## Screening crystals that contain barium by maximum zone-centre phonon frequency without LO shift

We calculate the maximum zone-centre phonon frequency without LO shift of 13 crystals that contain barium one after another, with MACE-MPA-0+D3(BJ) in MACE 0.3.16, until one lands within 9.00 cm⁻¹ of 706.66 cm⁻¹. Earlier calculations supply the mean nearest-neighbour distances listed here for all candidates.

| candidate | structure | mean nearest-neighbour distance (Å) |
|---|---|---|
| BaCaTi2O6 | P4mm | 2.05 |
| BaHfP2O8 | P-3m1 | 1.70 |
| BaNaIn3P4 | P-43m | 2.65 |
| Ba2GaIn3O8 | P3 | 2.09 |
| Ba2YBiO6 | P4/mmm | 2.31 |
| BaHf2PbO6 | Amm2 | 2.18 |
| BaSrBi4O12 | P2/m | 2.20 |
| Ba2Ti3PbO9 | P4/mmm | 2.15 |
| Ba2TiSiO6 | Fm-3m | 2.06 |
| Ba2ScBiO6 | R-3 | 2.25 |
| Ba2LaRuO6 | P-1 | 2.17 |
| BaSrTi2O6 | Pmm2 | 2.08 |
| BaSc2SnO6 | R32 | 2.06 |

For crystals that contain barium, earlier results link a larger mean nearest-neighbour distance to a lower maximum zone-centre phonon frequency without LO shift in most cases. The search uses this to pick candidates.

We start with Ba2YBiO6. Its maximum zone-centre phonon frequency without LO shift comes out as 655.28 cm⁻¹. The result stays under the target. The next candidate, Ba2ScBiO6, has a smaller mean nearest-neighbour distance (2.25 Å) and gives 702.17 cm⁻¹. This crystal meets the target of 706.66 cm⁻¹. The search ends after two runs.